PBEsol calculations in GPAW locate the strain along a shortest lattice vector under uniaxial stress that gives Hf2Se3S (single layer) an ionisation energy of 5.620 eV, within 0.001 eV. We can run calculations only at -1.6, -0.8, 0, +0.8 and +1.6 %.

At -0.8 %, the first run yields 5.503 eV. With the value too low and only one run done, we test 0 % to find the direction. It returns 5.568 eV. A straight line through the last two runs reaches the target at about +0.64 %. The nearest available setting is +0.8 %, which gives 5.617 eV. That moves toward the target but falls short, so we continue to +1.6 % and get 5.620 eV. The result lies within the tolerance, which ends the search after four runs.